We search for the biaxial strain in the (001) plane at which the density of Si2CN4 (Aea2) equals 2.28 g/cm³ within 0.01 g/cm³, using PW91 in SIESTA. Runs can only be done at -2.4, -1.2, 0, +1.2 and +2.4 %. Nothing in between is available.

A first run at +1.2 % gives a value of 2.13 g/cm³. We know that stretching a crystal usually lowers its density. With the value so far too low, the next setting to try is 0 %. It gives 2.18 g/cm³.

From a linear estimate through the last two points, the target lies near −2.4 %. The closest available setting, −2.4 %, yields 2.28 g/cm³. The target of 2.28 g/cm³ is met within the tolerance, and the search finishes after three runs.